Goal: find, among 8 crystals that contain hafnium, a crystal whose mean nearest-neighbour distance is 2.11 Å within 0.01 Å. Calculations use PBE in Quantum ESPRESSO, one candidate at a time. The mean atomic mass of each candidate is already known and is listed below.

```
candidate   structure  mean atomic mass (u)
Sr3ZrHf2O9     P4/mmm                    57
ZrHf2TiO8        Amm2                    52
HfSiO4          P-4m2                    45
CaHfTiPbO6        I-4                    57
Hf5CN4           I4/m                    96
HfW2N3          P-3m1                    98
Hf3Ti5N8        P-4m2                    55
HfTiO2            P-6                    65
```

Previous data on crystals that contain hafnium link a higher mean atomic mass to a larger mean nearest-neighbour distance in most cases, and that steers which candidate comes next. ZrHf2TiO8 is calculated first and gives 2.01 Å. Too low. Next is HfTiO2, which has a higher mean atomic mass (65 u), giving 2.10 Å. This is the crystal we were looking for, so the search stops here.